The task is to find, among 15 crystals of three elements, a crystal whose volume per atom is 34.0 Å³ to within 0.9 Å³. The volume per atom is computed with SevenNet-0 in SevenNet, one crystal after another.

As a guide we use the mean atomic mass, known for all candidates and listed below.

\begin{tabular}{lr}
\hline
candidate & mean atomic mass (u) \\
\hline
CuSiO3 (Imm2) & 28 \\
Al5GaN6 (P3m1) & 24 \\
CoPdSi2 (P2\_1) & 55 \\
SnSeS (I2\_12\_12\_1) & 77 \\
ZnAl2O4 (Cmcm) & 26 \\
AlSbO4 (P3\_121) & 35 \\
MnCdTe2 (P3m1) & 106 \\
WMoSi4 (P4/mmm) & 65 \\
HfSiO4 (R-3m) & 45 \\
HfSnS4 (R-3m) & 71 \\
Fe2NiRu (P4/mmm) & 68 \\
YNi4B (P6/mmm) & 56 \\
LiTiO2 (R3m) & 22 \\
In2SbP (P-4m2) & 96 \\
ZrHf3S8 (P-42m) & 74 \\
\hline
\end{tabular}

Previous results for crystals of three elements indicate that the volume per atom is mostly larger when the mean atomic mass is higher. That helps us choose among the candidates. The first calculation, for ZnAl2O4, gives 9.0 Å³. The result is below target, so In2SbP, with a higher mean atomic mass of 96 u, is next. It gives 31.3 Å³. From the last two results, a linear estimate gives a mean atomic mass of about 104 u. Among the crystals not yet calculated, MnCdTe2 is closest with 106 u. Its result is 34.2 Å³. We have found the crystal we were looking for, after three runs.